## What pressure gives CdS (wurtzite) the change in volume per atom we want?

At which pressure does the change in volume per atom of CdS (wurtzite) reach -6.1 %, give or take 0.3 %? Calculations with PBEsol in GPAW can answer that. Only 1.5, 3, 4.5 and 6 GPa are available as settings for the runs.

The first run, at 6 GPa, gives -7.7 %. The opening run sat at one end of the range of settings, and its value was too low. With only one direction left to explore, we move to 3 GPa, which produces -4.3 %. The linear estimate from the last two runs is about 4.6 GPa. The nearest setting to that is 4.5 GPa, and the run there gives -6.1 %. This meets the target of -6.1 % within the tolerance, so no further runs are needed. In all, the search took three runs.